### Searching crystals of space group C2/m for a wanted volume per atom

Target: a volume per atom of 8.1 Å³, within 0.5 Å³, among 14 crystals of space group C2/m. Each candidate is calculated separately with PBE in CP2K.

The candidates, with their mean atomic mass, which is known already:

```
candidate   mean atomic mass (u)
FeCuB8                     20.59
HfNbO4                     55.90
SiGe3                      61.49
TaAlO4                     45.32
Hf3SiO8                    57.63
NaLiCO3                    14.99
ScIn2Cu3O6                 46.77
Sr2HfSnO6                  56.84
Cd5SeS4                    76.93
LaTaFe4Si4                 65.56
Ti2V2WMo                   79.57
Sr2ZrNbO6                  45.54
Li2TaVN4                   37.73
LaLuTl2S4                 106.36
```

Guide for the choice: in earlier results for crystals of space group C2/m, those with a higher mean atomic mass mostly also have a larger volume per atom. The first run is for HfNbO4: 14.0 Å³. Too high. Going to a lower mean atomic mass, I picked Li2TaVN4 (37.73 u), which gives 9.8 Å³. The last two results, joined by a straight line, point to a mean atomic mass of about 30.38 u. Among the candidates left, FeCuB8 is nearest, with 20.59 u, and gives 7.9 Å³. Done. FeCuB8 comes out at 7.9 Å³, within range of 8.1 Å³. That took three runs.